# Finding the biaxial strain in the (0001) plane that gives ZrHfN2 (P-6m2) the wanted density

We seek the biaxial strain in the (0001) plane at which ZrHfN2 (P-6m2) attains a density of 10.32 g/cm³ to within 0.02 g/cm³, determining it through PET-OMAD-S calculations in UPET. In practice this question can only be addressed at 0, +0.8, +1.6 and +2.4 %, since these are the only settings at which runs are possible.

The first run, at 0 %, gives 10.72 g/cm³.

The result so far was too high, and since stretching a crystal usually lowers its density, the next run used +1.6 %, which gave 10.46 g/cm³.

The last two results, joined by a straight line, point to a setting of about +2.46 %. The nearest one, +2.4 %, gives 10.32 g/cm³.

The result is therefore close enough to the target, and the search concluded after three runs.

All of the runs mentioned in this section appear in the table below, listed in the order they were performed.

| strain (%) | density (g/cm³) |
|---|---|
| 0 | 10.72 |
| 1.6 | 10.46 |
| 2.4 | 10.32 |